Using GFN1-xTB in tblite, we look for the share of N replaced by C at which Ti2N (I4_1/amd) reaches a lattice parameter b of 5.928 Å, allowing a deviation of 0.004 Å. We cannot choose the setting freely, because runs are possible only at 0, 25, 50, 75 and 100 %.

A first calculation at 0 % yields 5.881 Å. Since the first run, made at the end of the range, gave a value that was too low, every setting that could raise it lies on the same side. We take 50 % next and find 5.929 Å. With this value inside the tolerance, the search is complete after two runs.